I want to find the biaxial strain in the (010) plane at which Co2MoB4 (Immm) has a strain normal to the plane of 2.268 %, within 0.200 %. For this I use AM05 in VASP. My calculations are limited to the following settings: -3, -1.5, +1.5 and +3 %.

Starting at +3 %, I find -2.137 %.

I have a value that is too low. Because a crystal that is stretched in a plane usually gets thinner across it, the next setting to try is -1.5 %, and it yields 1.104 %.

If the value changed linearly, the target would be reached at about -3.1 %. The closest available setting is -3 %. It gives 2.222 %.

This is close enough to the target of 2.268 %, and the search ends after three runs.